Among 11 crystals of three elements, which one has a minimum direct gap of 1.7 eV, within 0.1 eV? PW91 calculations in Quantum ESPRESSO are run for one candidate at a time. Relaxation of the structures was done earlier, with PBEsol.

The table lists the mean atomic mass of all candidates, known beforehand.

```
candidate  structure  mean atomic mass (u)
Al2AsP            Cm                    40
ScGaN2          P3m1                    36
Al3SbAs2        P3m1                    59
NbAgS3           R3c                    59
Si2GeO6         C222                    25
AlInO3           R3c                    38
InBN2            R3m                    38
TlBiS2          R-3m                   119
Al2GaSb3        Imm2                    81
Zn3CdS4         P3m1                    55
YScO3       P6_3/mmc                    36
```

For crystals of three elements, earlier results indicate that the minimum direct gap is mostly smaller where the mean atomic mass is higher. The search uses this to decide which candidate to try.

The first candidate is Al2GaSb3. Its minimum direct gap is 0.9 eV. That is too low. So the next candidate has a lower mean atomic mass: Al3SbAs2, with 59 u. It gives 0.7 eV. Al3SbAs2 goes against the rule of thumb. Its result is further from the target. The mean atomic mass alone does not decide. The search continues. To raise the result, we chose Al2AsP, whose mean atomic mass is lower (40 u). This gives 1.7 eV. This crystal meets the target. Done.